## Finding a crystal with a given formation energy among crystals of three elements

This search looks among 10 crystals of three elements for a formation energy of -2.596 eV/atom within 0.090 eV/atom. Candidates are taken one by one, and each is calculated with LDA in GPAW.

The mean nearest-neighbour distance of each candidate is known from earlier calculations and is listed in the table below.

| candidate | mean nearest-neighbour distance (Å) |
|---|---|
| ZrHfS6 (Pm) | 2.325 |
| Na2Zn3Te4 (P-43m) | 2.723 |
| Si2GeO6 (C222) | 1.628 |
| GaCuSe2 (I4_1/amd) | 2.570 |
| Al2GeSe (I-42d) | 2.442 |
| CsICl2 (R-3m) | 2.767 |
| SiGe2Sn (P3m1) | 2.454 |
| MoSeS (P-3m1) | 2.420 |
| MgGeS3 (R-3) | 2.393 |
| VCrO4 (Cmmm) | 1.879 |

Earlier results for crystals of three elements show that those with a larger mean nearest-neighbour distance mostly have a higher formation energy, and we use this to guide the choice.

1. MoSeS is the first candidate. Its result is -0.913 eV/atom.
2. This is too high, so we move to a crystal with a smaller mean nearest-neighbour distance: VCrO4, with 1.879 Å. It gives -2.459 eV/atom.
3. Since the result is above the target, the next candidate should have a smaller mean nearest-neighbour distance. We choose Si2GeO6 (1.628 Å), which gives -2.597 eV/atom.

This matches the target of -2.596 eV/atom within the tolerance, so this crystal is the one we were looking for, found after three runs.